# Selection from lead-doped crystals by change in volume per atom

Among 15 lead-doped crystals, the aim is a change in volume per atom of -1.7 % (tolerance 0.2 %). Candidates are calculated one by one using PBE in VASP.

Below, each candidate is given with its distance to the site's neighbours from prior calculations.

```
candidate,crystal structure,defect,mean distance to neighbours (Å)
InAgSe2,I-42d,"Pb-doped, cell of 32 atoms",2.8241
ZrHfTi2N4,Cmmm,"Pb-doped, cell of 32 atoms",2.3488
B6P,R-3m,"Pb-doped, cell of 28 atoms",2.1536
Li3Al2,R-3m,"Pb-doped, cell of 35 atoms",3.0243
ZrSnTe,P4/nmm,"Pb-doped, cell of 24 atoms",3.2415
WMoSi3Ge,P4mm,"Pb-doped, cell of 24 atoms",2.7999
AlGaIn2N4,Pm,"Pb-doped, cell of 32 atoms",2.2560
InGaZnO4,R3m,"Pb-doped, cell of 28 atoms",2.1932
TiTaNbC3,P3m1,"Pb-doped, cell of 24 atoms",2.3539
BaSr2P2O8,R-3m,"Pb-doped, cell of 26 atoms",2.7936
ZrNbC2,P4/mmm,"Pb-doped, cell of 32 atoms",2.3730
Fe6PdPt,P4/mmm,"Pb-doped, cell of 32 atoms",2.7250
ScNiSb,half-Heusler,"Pb-doped, cell of 24 atoms",2.7121
Y2Sc3In2N7,Imm2,"Pb-doped, cell of 28 atoms",2.4952
InTlTe2,I4/mcm,"Pb-doped, cell of 32 atoms",3.6074
```

Earlier results for lead-doped crystals show that a larger distance to the site's neighbours mostly goes with a smaller change in volume per atom, which guides the choice of candidates.

The first candidate is Pb-doped ZrHfTi2N4, with a change in volume per atom of 3.1 %. Too high: the next candidate needs a larger distance to the site's neighbours. Pb-doped ZrSnTe, at 3.2415 Å, yields 3.3 %. The result for Pb-doped ZrSnTe moved away from the target, against the rule of thumb, so distance to the site's neighbours does not account for everything. To lower the result, the search moves to a larger distance to the site's neighbours with Pb-doped InTlTe2 (3.6074 Å), which gives -1.8 %. No further candidates need to be examined, since this crystal meets the tolerance.